At what thickness of a film with (11-20) faces does the electron affinity of AlBN2 (P3m1) come to 2.65 eV, within 0.03 eV? The runs below, done with HSE06@PBE in GPAW 26.7.0, answer this. These values were computed on structures that had already been relaxed with PBEsol. Keep in mind that we can run it at 4.3, 5.7, 7.1 and 8.6 Å, and at no other setting.

The first setting tried was 7.1 Å, and it gave 2.16 eV. That is too low, and from one run alone it isn't clear which way to go, so the second run was at 8.6 Å. It gave 2.10 eV. The result moved away from the target, so I went to the other side, to 4.3 Å, which gave 2.65 eV. That meets the target within the tolerance, so there was no need to go further. In all, the search used three runs.